Here is how I searched 15 crystals of space group P2/m for a mean nearest-neighbour distance of 2.1417 Å, to within 0.0300 Å. Each candidate was calculated separately with r2SCAN in VASP.

For guidance I used the known mean atomic mass of each candidate, given in this table.

| candidate | mean atomic mass (u) |
|---|---|
| PtSnO4 | 63.0 |
| TaNbAs4 | 95.6 |
| Cu2PdPtO4 | 61.6 |
| Y2Sc2AlInP6 | 49.6 |
| TiNbMo4 | 87.4 |
| CoCuAu2Sn4 | 123.9 |
| SiGeSn2 | 84.5 |
| CsKPtC2 | 78.2 |
| TaNbN2 | 75.5 |
| TaW3Si8 | 79.8 |
| ZrHfTi6N8 | 41.8 |
| InCdS2Cl | 65.4 |
| HfCd4SiO8 | 56.0 |
| PtSnSe4 | 104.9 |
| Zr2HfTiN4 | 58.1 |

The choice was guided by earlier results on crystals of space group P2/m: those with a higher mean atomic mass mostly also have a larger mean nearest-neighbour distance.

I started with PtSnSe4, whose mean nearest-neighbour distance came out at 2.5776 Å. The result exceeded the target, and a candidate with a lower mean atomic mass was chosen, TaNbN2 at 75.5 u. This gave 2.1478 Å. So this one fits, and I did not need to look further.